### Finding the biaxial strain in its plane that gives Bi2Te2Se (single layer) a wanted ionisation energy

For Bi2Te2Se (single layer), the ionisation energy is to be brought to 5.57 eV, within 0.01 eV, by choosing the biaxial strain in its plane. Calculations with PBEsol in GPAW at different settings settle the question. Calculations are available only at 0, +0.8, +1.6 and +2.4 %, so the answer has to be chosen from among these settings.

The search opens with a run at 0 %, which gives 5.39 eV. We started at one end of the available settings, and the value there is too low. Only the settings on the opposite side can help, so the next run uses +0.8 % and yields 5.48 eV. The linear estimate from the last two runs is about +1.60 %, so the next run is at the nearest available setting, +1.6 %. It gives 5.52 eV. A linear estimate based on the last two runs gives about +2.60 %. The nearest possible setting, +2.4 %, yields 5.57 eV. This meets the target of 5.57 eV within the tolerance, which ends the search.